In this exercise we look for the biaxial strain in the (001) plane at which Pt (fcc) has a density of 20.838 g/cm³, within 0.010 g/cm³. The calculations are done with PBE in GPAW. In this exercise the calculations can be carried out only at the settings -1.5, -1, -0.5 and 0 %, so the answer must be chosen from among these values.

At 0 %, the starting point, the result is 20.747 g/cm³. So far the value is too low. Since stretching a crystal usually lowers its density, the next setting should lie on the side that corrects this, and we therefore try -1 %, which gives 20.859 g/cm³. Since the target falls between the values at -1 % and 0 %, we try -0.5 %, a setting in between, and obtain 20.801 g/cm³. The target of 20.838 g/cm³ falls between the results for -1 % and -0.5 %, two neighbouring settings, and neither of these results lies within the tolerance. The nearer is -1 %, at 20.859 g/cm³. If the result changed linearly between the two settings, the target would be reached at about -0.82 %.